Goal: a minimum direct gap of 1.0 eV, within 0.1 eV, among 11 crystals that contain silicon. Candidates are calculated singly with PBEsol in GPAW. Previous calculations supply the formation energy for all candidates. They are collected in the following table.

```
candidate            formation energy (eV/atom)
Mg2Zn2SiGeO8 (Imm2)                     -2.1798
SiGeO4 (P-6m2)                          -2.1059
TiSiO4 (I4_1md)                         -2.8327
ZrSiO4 (F-43m)                          -3.0024
Si2Ge3Sn (C222)                          0.0576
SiGe3 (R3m)                              0.0146
Sc2ZnSiO6 (P-6m2)                       -2.7336
Zn4SiSnO8 (I-4)                         -1.7152
V4Co4SiGe3 (P-43m)                      -0.4897
Si3SeO8 (C2)                            -2.1558
ZnCdSiO4 (Imma)                         -1.7227
```

Earlier results hold a useful trend for crystals that contain silicon. Their minimum direct gaps mostly fall as their formation energies rise, so a higher formation energy points to a smaller minimum direct gap, and this guides the choice.

We start with SiGeO4 and obtain 3.9 eV. The value exceeds the target. A crystal with a higher formation energy is next, SiGe3 with 0.0146 eV/atom, and it gives 0.3 eV. A straight line through the last two points reaches the target at a formation energy near -0.3977 eV/atom. Closest among the rest is V4Co4SiGe3, with -0.4897 eV/atom, giving 1.0 eV. With 1.0 eV, V4Co4SiGe3 meets the target after three runs.